The aim is the share of S replaced by Se at which the density of Na5InS4 (P2_1/m) comes to 2.92 g/cm³, within 0.02 g/cm³. The runs use vdW-DF-cx in SIESTA 5.4.2. Only the settings 0, 37.5, 50, 87.5 and 100 % can be computed.

Run one, at 87.5 %: 3.29 g/cm³.

One run cannot show the direction for a value above the target. A run at 100 % is added and gives 3.40 g/cm³.

A straight line through the last two runs reaches the target at about 45 %. The nearest available setting, 50 %, gives 2.98 g/cm³.

A straight line through the two latest results meets the target near 43 %, so the next run uses 37.5 % and gives 2.87 g/cm³.

The settings 37.5 % and 50 % are neighbours, and the target of 2.92 g/cm³ falls between their results. Neither is within tolerance. The best available is 37.5 %, with 2.87 g/cm³. Interpolation between the two suggests about 43 %.